To determine the biaxial strain in the (0001) plane at which Al2In3Sb3As2 (R3m) attains a volume per atom of 28.8 Å³, within 0.1 Å³, a series of PET-OMAD-S calculations was carried out in UPET. Only the settings -3, -2, -1 and 0 % can be examined, as the runs are restricted to these values.

At −1 %, the initial run yields 29.2 Å³. It is known that stretching a crystal usually gives it more volume. As the result so far was too high, the search continued with −2 %, yielding 28.8 Å³. This is close enough to the target of 28.8 Å³, and the search ended after two runs.